Among 8 crystals that contain tantalum, one with an effective electron mass of 1.1 mₑ, within 0.1 mₑ, is sought. Calculations use PBE in CP2K, for one candidate at a time. The band gap of each candidate is known from earlier calculations. The values are listed below.

\begin{tabular}{lrr}
\hline
candidate & structure & band gap (eV) \\
\hline
LaTaGe2O8 & I-4m2 & 2.896 \\
LuTaO4 & Pmn2\_1 & 4.407 \\
LaTaO4 & Pmn2\_1 & 4.054 \\
ScTaSi2O8 & I-4m2 & 3.568 \\
Cs2TaNbO6 & P4/mmm & 1.285 \\
LuTaO4 & I4\_1md & 3.330 \\
TaGaO4 & Pmc2\_1 & 2.913 \\
Li2TaOF5 & P3\_1 & 4.724 \\
\hline
\end{tabular}

The choice follows a trend seen in earlier results for crystals that contain tantalum. Those with a larger band gap mostly have a larger effective electron mass.

TaGaO4 is calculated first. It gives 0.8 mₑ. Too low. The next candidate should have a larger band gap. ScTaSi2O8, at 3.568 eV, gives 1.8 mₑ. The result is too high. We turn to a smaller band gap and choose LuTaO4 (I4_1md) (3.330 eV). It yields 1.1 mₑ. This is the crystal that was looked for. The search took three runs.